The aim is to find the biaxial strain in the (001) plane at which Sc2Se3 (Pnma) has a minimum optical phonon frequency of 57 cm⁻¹ (tolerance 1 cm⁻¹). Calculations were run with HSE06 in the unnamed plane-wave code. The available settings are limited to 0, +1.5, +3 and +4.5 %.

A first calculation at 0 % returns 60 cm⁻¹.
The first run used a setting at one end of the available range, and its value was too high. Only settings on one side therefore remain, and the next is +3 %, which gives 51 cm⁻¹.
On a straight-line estimate the target falls at about +1.0 %, so the next run is at the nearest setting, +1.5 %. It gives 57 cm⁻¹.
The result falls within the tolerance, which completes the search.